# Picking a crystal by its effective hole mass: a look at crystals of space group Amm2

We are looking for a crystal with an effective hole mass of 0.9 mₑ, within 0.1 mₑ, among 11 crystals of space group Amm2. The effective hole mass of each candidate is calculated with mBJ in VASP 6.6.1, one by one. For the geometry, an earlier relaxation with r2SCAN was used.

We can start from earlier results, which give the following values of minimum direct gap for the candidates.

```json
[
  {"candidate": "SrCa2Ti3O9", "minimum direct gap (eV)": 3.269},
  {"candidate": "KScSn2O6", "minimum direct gap (eV)": 3.888},
  {"candidate": "SrTi3Pb2O9", "minimum direct gap (eV)": 2.834},
  {"candidate": "Sr2TiPbO6", "minimum direct gap (eV)": 2.754},
  {"candidate": "Sc2Al3InN6", "minimum direct gap (eV)": 2.727},
  {"candidate": "LuHfAlO5", "minimum direct gap (eV)": 5.403},
  {"candidate": "NbAlSn2O6", "minimum direct gap (eV)": 1.747},
  {"candidate": "KScHf2O6", "minimum direct gap (eV)": 4.795},
  {"candidate": "BaTi2SnO6", "minimum direct gap (eV)": 2.192},
  {"candidate": "Li8GeSnO8", "minimum direct gap (eV)": 5.190},
  {"candidate": "CaHf2SnO6", "minimum direct gap (eV)": 3.996}
]
```

Previous results give us a rule of thumb for crystals of space group Amm2. When their minimum direct gap is larger, their effective hole mass is mostly larger too, and this guides the choice.

1. Our first calculation, for Sr2TiPbO6, gives 0.7 mₑ.
2. The result is below the target, so we turn to a crystal with a larger minimum direct gap, namely SrCa2Ti3O9 (3.269 eV), which gives 1.4 mₑ.
3. Drawing a straight line through the last two points suggests a minimum direct gap of roughly 2.901 eV. The nearest remaining candidate is SrTi3Pb2O9 (2.834 eV), which gives 0.9 mₑ.

This is the crystal we were looking for.